### Screening crystals of space group R-3m that contain rhodium for a target density of states near the Fermi level

One of 11 crystals of space group R-3m that contain rhodium is wanted with a density of states near the Fermi level of 0.44 states/eV per atom, within 0.04 states/eV per atom. Candidates are calculated one at a time with PBEsol, using FLEUR. The crystal structures used here had previously been brought to equilibrium with PBE. For every candidate, the mean atomic mass is known in advance and given in the following table.

| candidate | mean atomic mass (u) |
|---|---|
| Li2ScNbRh4 | 70.4 |
| Li2ScTiRh4 | 64.8 |
| Li2ScVRh4 | 65.2 |
| Y4MgScRh2 | 78.8 |
| CoRh | 80.9 |
| Al4NiRhRu2 | 59.0 |
| Co2PtRh | 104.0 |
| Zr2Rh3Mo | 97.9 |
| Al2Cu3Rh3 | 69.2 |
| Li2ScTaRh4 | 81.4 |
| Co2RhIr | 103.2 |

The choice is guided by a trend seen in earlier results for crystals of space group R-3m that contain rhodium: those with a higher mean atomic mass mostly have a higher density of states near the Fermi level as well. The first candidate is Al4NiRhRu2, and its density of states near the Fermi level comes out at 0.19 states/eV per atom. That is too low, so the next candidate should have a higher mean atomic mass: Al2Cu3Rh3, with 69.2 u. It gives 0.74 states/eV per atom. Joining the last two results with a straight line points to a mean atomic mass of about 63.6 u. Among those still untried, Li2ScTiRh4 (64.8 u) is nearest, and its result is 0.46 states/eV per atom. With that, the target of 0.44 states/eV per atom is met within the tolerance, and the search has found its crystal after three runs.